### Finding the biaxial strain in the (001) plane that gives BaSrRu2O6 (Imm2) a chosen volume per atom

At what biaxial strain in the (001) plane does the volume per atom of BaSrRu2O6 (Imm2) come to 12.07 Å³, within 0.02 Å³? Calculations with PBEsol in Quantum ESPRESSO answer this. The available settings are limited to -3, -2, -1 and 0 %.

The first run, at 0 %, gives 12.33 Å³.

Our current value is too high, and stretching a crystal usually gives it more volume. The search therefore moves to -1 %, which gives 12.20 Å³.

A linear estimate from the last two runs points to about -2.0 %. The nearest setting we can use is -2 %, and it gives 12.06 Å³.

The result falls within the tolerance, so the search is finished after three runs.